Calculations with PBEsol in VASP search 14 crystals that contain sulfur for a shear modulus of 10 GPa, within 1 GPa, one candidate at a time. Previous calculations fix the volume per atom of every candidate. The table below gathers these results.

```json
[
  {"candidate": "ScGaAg2S4 (I-42m)", "volume per atom (Å³)": 22.04},
  {"candidate": "Cd2SeS (R3m)", "volume per atom (Å³)": 26.48},
  {"candidate": "GaInAg2S4 (I-42m)", "volume per atom (Å³)": 22.31},
  {"candidate": "Sn2TeS (R-3m)", "volume per atom (Å³)": 27.13},
  {"candidate": "Cd3HgTe3S (Pmm2)", "volume per atom (Å³)": 31.79},
  {"candidate": "PdPtS2 (I4_122)", "volume per atom (Å³)": 18.34},
  {"candidate": "Be4TeS3 (P-43m)", "volume per atom (Å³)": 16.02},
  {"candidate": "ZnHg2Te2S (P3m1)", "volume per atom (Å³)": 29.14},
  {"candidate": "NaYSO (Pmm2)", "volume per atom (Å³)": 22.38},
  {"candidate": "LiScS2 (P-6m2)", "volume per atom (Å³)": 20.43},
  {"candidate": "HfTeS (F-43m)", "volume per atom (Å³)": 26.66},
  {"candidate": "ScAg2SbS4 (P2/m)", "volume per atom (Å³)": 19.42},
  {"candidate": "Zn2HgS3 (I-4m2)", "volume per atom (Å³)": 21.15},
  {"candidate": "CdS (rock salt)", "volume per atom (Å³)": 19.74}
]
```

For crystals that contain sulfur, earlier results link a larger volume per atom to a lower shear modulus in most cases, and the search relies on this link.

A calculation for ScAg2SbS4, the first candidate, yields 21 GPa. Since the value is too high, the search moves to NaYSO, whose volume per atom is larger at 22.38 Å³. Its result is 7 GPa. The last two results, joined by a straight line, reach the target at a volume per atom of about 21.75 Å³. Next comes ScGaAg2S4, the closest left at 22.04 Å³, which gives 11 GPa. This crystal is the one the search looks for, so the search ends.